Selection by surface energy among films with (110) faces

PBE calculations in SIESTA are used to identify, among 12 films with (110) faces, a crystal whose surface energy equals 0.4 J/m² within 0.1 J/m². One candidate is calculated at a time. Below, the candidates are given with the mean nearest-neighbour distance known from earlier calculations.

| candidate | crystal structure | film | mean nearest-neighbour distance (Å) |
|---|---|---|---|
| TaAl(110) | P4/mmm | 11.9 Å | 2.81 |
| In(110) | bcc | 10.8 Å | 3.25 |
| Cu(110) | fcc | 6.3 Å | 2.51 |
| NiIrSi2(110) | Pmc2_1 | 8.7 Å | 2.33 |
| AlCu(110) | P4/mmm | 10.3 Å | 2.60 |
| BeFeNi2(110) | P4/mmm | 5.4 Å | 2.28 |
| AlFe(110) | CsCl type | 10.1 Å | 2.48 |
| LiAg(110) | CsCl type | 13.5 Å | 2.71 |
| TiNiCu(110) | I4mm | 6.6 Å | 2.48 |
| NiRu(110) | P4/mmm | 12.8 Å | 2.54 |
| Na2Se(110) | antifluorite | 14.5 Å | 2.92 |
| Li(110) | fcc | 9.2 Å | 3.01 |

The choice of candidates is guided by earlier results for films with (110) faces, in which those with a larger mean nearest-neighbour distance mostly show a lower surface energy.

BeFeNi2(110) is calculated first and gives 2.7 J/m². A larger mean nearest-neighbour distance is sought next because the value is too high, and Li(110), with a mean nearest-neighbour distance of 3.01 Å, gives 0.6 J/m². As the result is too high, In(110) is calculated next, its mean nearest-neighbour distance of 3.25 Å being larger. It yields 0.3 J/m². This crystal is therefore the one sought, and the search was ended after three runs.